## Finding the biaxial strain in the (0001) plane that gives Ru (hcp) a target Sommerfeld coefficient

I look for the biaxial strain in the (0001) plane at which the Sommerfeld coefficient of Ru (hcp) comes to 2.177 mJ/(K²·mol of atoms), within 0.006 mJ/(K²·mol of atoms), using PBEsol+DMFT in w2dynamics. The geometries used here had been relaxed with r2SCAN in advance. The calculations assume a paramagnet at 600 K. My calculations cover -1.6, -0.8, 0 and +0.8 % and nothing else.

Starting at 0 %, I get 2.222 mJ/(K²·mol of atoms). Too high so far. Since a single run does not fix the direction, I run at -0.8 % as well and get 2.179 mJ/(K²·mol of atoms). That is close enough to the target of 2.177 mJ/(K²·mol of atoms), and the search ends here.